Exercise: at which biaxial strain in the (010) plane does the density of Cd5SeS4 (Cm) reach 4.98 g/cm³, within 0.01 g/cm³? Calculations with PBEsol in VASP answer this. Only the settings 0, +1, +2 and +3 % can be used for runs.

A first run at +3 % yields 4.87 g/cm³. With the value too low and given that stretching a crystal usually lowers its density, the search moves to +1 %. Result: 4.97 g/cm³. The run at +1 % gives 4.97 g/cm³, close enough to 4.98 g/cm³. That ends the search after two runs.